The question addressed here is at which thickness of a film with (110) faces the band gap of MgO (rock salt) reaches 2.027 eV, within 0.030 eV, and calculations with VASP 6.6.1 at the PBEsol+D3(BJ) level are used to answer it. All crystals were first relaxed at the PBE level, and these structures were then used throughout. It should be kept in mind that the available settings are limited to 4.5, 9, 13.5 and 18 Å.

At 13.5 Å, the initial calculation yields 2.088 eV.

The result exceeds the target, but one run alone does not reveal which way to move, so a further calculation at 9 Å follows and gives 2.007 eV.

The result is therefore close enough to the target, and the search concluded after two runs.